Which pressure gives GeSn (wurtzite) a lattice parameter a of 4.374 Å, within 0.003 Å? We address this with PET-OMat-S calculations in UPET. Calculations are available only at 0, 0.5, 1 and 1.5 GPa.

We start at 0 GPa. This gives 4.391 Å. The result to date is too high. The next step follows from the fact that pressure usually shortens the lattice parameters. Setting 1 GPa gives 4.355 Å. A linear estimate places the target near 0.47 GPa. The closest available setting is 0.5 GPa. The run gives 4.373 Å. With this result inside the tolerance, the search stops.